The aim is to find, among 13 crystals of space group Cmmm, a crystal whose formation energy is -1.9957 eV/atom, to within 0.0700 eV/atom. Candidates are calculated one after the other using vdW-DF-C09 in SIESTA 5.4.2. The volume per atom of each candidate comes from earlier calculations and is collected in the following table.

| candidate | volume per atom (Å³) |
|---|---|
| HfTi3N4 | 10.0 |
| RuSO | 13.5 |
| VCoO4 | 9.1 |
| Ca4ZnCdN4 | 16.2 |
| Al6Ni2CuPt3 | 13.5 |
| Al6CuPt3Rh2 | 13.9 |
| Al6CuPt3Ir2 | 14.0 |
| TiNbGe2 | 16.3 |
| TaNbW4 | 16.3 |
| IrSO | 13.6 |
| TiWO4 | 10.8 |
| NbSO | 15.3 |
| HfW3N4 | 10.5 |

As a guide, earlier results show that crystals of space group Cmmm with a larger volume per atom mostly have a higher formation energy.

The first crystal calculated is Al6CuPt3Ir2. Its formation energy is -0.7883 eV/atom. That is above the target. Next comes HfW3N4, with a smaller volume per atom of 10.5 Å³, and it gives -0.7266 eV/atom. This does not follow the rule of thumb: HfW3N4 moves away from the target. Other factors besides the volume per atom play a part, so more candidates are tried. Since the result is above the target, a crystal with a smaller volume per atom comes next. VCoO4, at 9.1 Å³, gives -2.0183 eV/atom. That is close enough to -1.9957 eV/atom, which makes this the crystal the search was after.